Using r2SCAN+rVV10 in VASP, we search for the strain along [001] under uniaxial stress at which TiMo (Cmmm) has a density of 7.61 g/cm³, to within 0.01 g/cm³. Calculations are available only at -1.5, 0, +1.5 and +3 %.

A first run at 0 % returns 7.59 g/cm³. It is known that stretching a crystal usually lowers its density. As the result was too low, the search moved to -1.5 % and obtained 7.61 g/cm³. The target of 7.61 g/cm³ is thus met within the tolerance, and the search stops here.